Strain along [010] under uniaxial stress required for a target volume per atom in NiPt2RuGe4 (Pm)

The target is a volume per atom of 15.03 Å³ for NiPt2RuGe4 (Pm), within 0.01 Å³, and the setting to be found is the strain along [010] under uniaxial stress. All runs use PBEsol in GPAW 26.7.0. Runs are possible at -4.5, -3, -1.5 and 0 % and at no other setting.

We start at 0 %, which gives 15.15 Å³. The value so far is too high. Since stretching a crystal usually gives it more volume, the next run moves to -3 %, which gives 15.07 Å³. A straight line through the last two runs reaches the target at about -4.5 %. The nearest available setting is -4.5 %, which gives 15.03 Å³. With this result inside the tolerance, the search for 15.03 Å³ is complete after three runs.